Finding the pressure that gives KCuH2O2 (C2) a set lattice parameter c

At which pressure does the lattice parameter c of KCuH2O2 (C2) come to 3.75 Å, within 0.03 Å? We find out with PBEsol in the unnamed code. We can run the calculation only at 0, 2.5, 5 and 10 GPa.

The search starts at 10 GPa, with a result of 3.48 Å. Here pressure usually shortens the lattice parameters. Our result is too low, so 5 GPa is the sensible next step. It yields 3.67 Å. We draw a straight line through the last two results. It hits the target near 2.9 GPa. We run at 2.5 GPa, the closest setting, and get 3.80 Å. No setting meets the target of 3.75 Å. The settings 2.5 GPa and 5 GPa are neighbours, and the target lies between their results. Neither result falls within the tolerance. The closest is 2.5 GPa, with 3.80 Å. A straight line between the two results reaches 3.75 Å at about 3.5 GPa.